A target maximum zone-centre phonon frequency without LO shift among crystals of three elements

The search covers 13 crystals of three elements. The target is a maximum zone-centre phonon frequency without LO shift of 205.2 cm⁻¹ with a tolerance of 20.0 cm⁻¹, and each candidate is calculated singly with PET-OMat-S in UPET.

The table below lists the volume per atom for each candidate. These values come from earlier calculations.

| candidate | volume per atom (Å³) |
|---|---|
| Pb3SeS2 (P31m) | 34.46 |
| NbMoN2 (P-6) | 11.26 |
| CuAuSb2 (P-3m1) | 22.07 |
| TiTaN2 (Imm2) | 10.35 |
| Fe2CoSn (F-43m) | 13.31 |
| Gd2Ti2O7 (Fd-3m) | 12.26 |
| TiNiSb (half-Heusler) | 17.52 |
| Al4As3P (I-42m) | 22.84 |
| TlGeI3 (cubic perovskite) | 41.56 |
| ZrVN2 (P-6m2) | 10.31 |
| Sc5Al2N7 (R-3m) | 10.65 |
| TiMoC (I4_1md) | 12.94 |
| Al4Ni3Ag (Cmmm) | 13.06 |

In crystals of three elements, the maximum zone-centre phonon frequency without LO shift and the volume per atom have mostly varied in opposite directions in earlier results. The search relies on this tendency when choosing candidates.

The calculation begins with Fe2CoSn and yields 242.4 cm⁻¹.

The value exceeds the target, so the search moves to a larger volume per atom. The next candidate, TiNiSb, has 17.52 Å³. It yields 223.2 cm⁻¹.

This is the crystal that was looked for. No further candidate needs to be examined.